This experiment searches 10 crystals that contain germanium for a mean nearest-neighbour distance of 2.5484 Å, with a tolerance of 0.0200 Å. The mean nearest-neighbour distance of each candidate is obtained separately with r2SCAN+rVV10 in the unnamed plane-wave code. The mean atomic mass of each candidate is already known and is listed below.

```
candidate          mean atomic mass (u)
Ni3PtSi3Ge (Pm)                      66
CuGeAsSe (R3m)                       73
SiGeSn (C2/m)                        73
Si3Ge2Sn2C3 (R3m)                    50
HfGeO4 (P-3m1)                       53
ScGe2SbSe5 (P3m1)                    79
GeBiSbTe4 (R-3m)                    131
InGe2BiS5 (P3m1)                     70
GeSn2 (I-4m2)                       103
ZrCoGe2 (P4/nmm)                     74
```

Earlier results for crystals that contain germanium show that those with a higher mean atomic mass mostly have a larger mean nearest-neighbour distance. This guides the choice of candidates.

1. The first candidate is SiGeSn, and its mean nearest-neighbour distance comes out at 2.4643 Å.
2. Below target. Next: ScGe2SbSe5, higher mean atomic mass (79 u). Result: 2.7293 Å.
3. The last two results, taken on a straight line, point to a mean atomic mass of about 75 u. The next candidate is therefore ZrCoGe2 (74 u), giving 2.5358 Å.

The crystal sought has thus been found, and the search is complete.